Which of 12 crystals of space group R-3m that contain phosphorus has a maximum zone-centre phonon frequency without LO shift of 458.9 cm⁻¹, within 10.0 cm⁻¹? The maximum zone-centre phonon frequency without LO shift is calculated with PBEsol in the unnamed plane-wave code, one candidate at a time. Bulk modulus for each candidate, from earlier calculations:

\begin{tabular}{lr}
\hline
candidate & bulk modulus (GPa) \\
\hline
Ni3Sn2P2 & 117.5 \\
In2SbP & 66.2 \\
K4CdP2 & 17.6 \\
Pb6As3P & 44.3 \\
SrHfP2 & 83.5 \\
CsCd4P3 & 44.9 \\
Ca6As3P & 39.8 \\
MgSn2P2 & 58.7 \\
Sc2PSe & 95.8 \\
Al2PN & 150.6 \\
Ta2BP & 221.6 \\
InBP2 & 82.1 \\
\hline
\end{tabular}

Guide: for crystals of space group R-3m that contain phosphorus, earlier results show a higher maximum zone-centre phonon frequency without LO shift mostly where the bulk modulus is higher. The first run, for Ta2BP, gives 640.1 cm⁻¹. To come down, the search turns to a lower bulk modulus: Al2PN (bulk modulus 150.6 GPa) yields 487.7 cm⁻¹. A straight line through the last two results puts the target at a bulk modulus of about 137.2 GPa. Nearest among those left is Ni3Sn2P2 (117.5 GPa), which gives 401.7 cm⁻¹. No remaining candidate lies in the required bulk modulus window of 117.5 GPa to 150.6 GPa, which follows from the results and the rule that guided the search. The search therefore stops here, after three runs. Closest was Al2PN, at 487.7 cm⁻¹.